For CdPb5Te6 (C2/m), we search for the strain along [010] under uniaxial stress that yields a density of 7.717 g/cm³ within 0.006 g/cm³, running PBE calculations in Quantum ESPRESSO. We restrict the runs to 0, +1.5, +3 and +4.5 %, and no intermediate settings are computed.

Starting at 0 %, we find 7.755 g/cm³. The value so far is too high. Since stretching a crystal usually lowers its density, the search moves to +3 %, which gives 7.671 g/cm³. Drawing a straight line through the two latest results puts the target near +1.4 %. At +1.5 %, the closest setting on offer, the result is 7.713 g/cm³. This is within the tolerance of the target value, so the search ends.

The next table sets out each of these runs in the order in which they were performed.

\begin{tabular}{lr}
\hline
strain (\%) & density (g/cm³) \\
\hline
0 & 7.755 \\
3 & 7.671 \\
1.5 & 7.713 \\
\hline
\end{tabular}